Determination of the pressure that yields a target lattice parameter a in LiMn3Fe2O8 (R3m)

For LiMn3Fe2O8 (R3m), the pressure is sought at which the lattice parameter a comes to 5.695 Å, with a tolerance of 0.003 Å. The runs are PBEsol calculations performed in VASP 6.6.1. Only the settings 0, 1.5, 3 and 6 GPa are accessible to the calculations.

The initial run is made at 0 GPa and yields 5.724 Å.

The current value is too high. It is known that pressure usually shortens the lattice parameters. The search therefore moves to 3 GPa, which yields 5.696 Å.

With this result inside the tolerance, the search ends.